At which uniaxial strain along z does the shortest interatomic distance of K2S (antifluorite) reach 3.183 Å, within 0.002 Å? Calculations with PBEsol in the unnamed plane-wave code answer this. The data set covers -2.5, -0.5, 0, +0.5 and +1 % and no other settings.

Run 1 is at 0 %. The result is 3.177 Å. Because stretching a crystal usually moves its atoms apart, a value that is too low calls for a move to +1 %. The run with +1 % gives 3.187 Å. A straight line through the last two runs reaches the target at about +0.60 %. The nearest available setting is +0.5 %. It gives 3.182 Å. The run at +0.5 % gives 3.182 Å and meets the target of 3.183 Å. It took three runs in all.

Below is the full list of runs, in the order they were made.

\begin{tabular}{lr}
\hline
strain (\%) & shortest distance (Å) \\
\hline
0 & 3.177 \\
1 & 3.187 \\
0.5 & 3.182 \\
\hline
\end{tabular}